**On the share of Ge replaced by Si required for a given density of Ge2N2O (Cmc2_1)**

The aim is to find the share of Ge replaced by Si at which the density of Ge2N2O (Cmc2_1) equals 4.381 g/cm³, within a tolerance of 0.080 g/cm³. The calculations use SevenNet-0 in SevenNet. The set of settings at which calculations were possible is limited to 0, 25, 50, 75 and 100 %.

A first run is made at 25 %, giving 4.043 g/cm³.

The value lies below the target. To establish the direction in which to proceed, a second run is made at 75 %, with the result 3.217 g/cm³.

The last two results, joined by a straight line, indicate a setting of about 5 %. The next run uses the closest available value, 0 %, and gives 4.395 g/cm³.

The result is therefore within the tolerance, and the search concludes.